Screening of crystals that contain zinc for a target band gap

This section describes a search among 14 crystals that contain zinc for a band gap of 3.26 eV (tolerance 0.09 eV). Candidates were calculated sequentially with PBEsol in Quantum ESPRESSO.

Earlier calculations provide the formation energy for every candidate. These values are collected in the following table.

```
candidate           formation energy (eV/atom)
ZnCdSe2 (R3m)                           -0.586
ZnAlPS (R3m)                            -0.709
ZnCd2N2 (I4/mmm)                         0.405
ZnCd3Se2S2 (Cmm2)                       -0.615
ZnAgRe2 (P4/mmm)                         0.580
Zn6Te5Se (C2)                           -0.428
ZnCd3Te4 (Cm)                           -0.357
ZnSe (rock salt)                        -0.407
MgZnAl4Te8 (F-43m)                      -0.423
MgZn3S4 (Pmn2_1)                        -0.966
Zn6Te5Se (Cm)                           -0.427
Mn3Zn4W (P4/mmm)                         0.214
Zn6Te2SeS3 (Pmm2)                       -0.606
Mg4ZnO5 (I4/m)                          -2.506
```

For crystals that contain zinc, earlier calculations indicate that the band gap is mostly smaller where the formation energy is higher. This relation informed the order in which candidates were examined. For ZnCd3Se2S2, taken first, the result is 0.79 eV. Being below the target, this result points to a lower formation energy. Mg4ZnO5, with -2.506 eV/atom, was therefore calculated next and gives 3.28 eV. This crystal meets the requirement, and no further candidates were examined.